# Choosing the biaxial strain in the (001) plane that gives LaAs (rock salt) a wanted volume per atom

The question is at which biaxial strain in the (001) plane the volume per atom of LaAs (rock salt) reaches 30.4 Å³, within 0.1 Å³. Calculations with PBE in VASP answer it. The only settings that can be computed are 0, +1.5, +3 and +4.5 %.

A first calculation at 0 % yields 29.7 Å³. The last value was too low. It is known that stretching a crystal usually gives it more volume. We therefore try +1.5 %. With this setting the result is 30.4 Å³. This is within the tolerance of the target. The search stops here.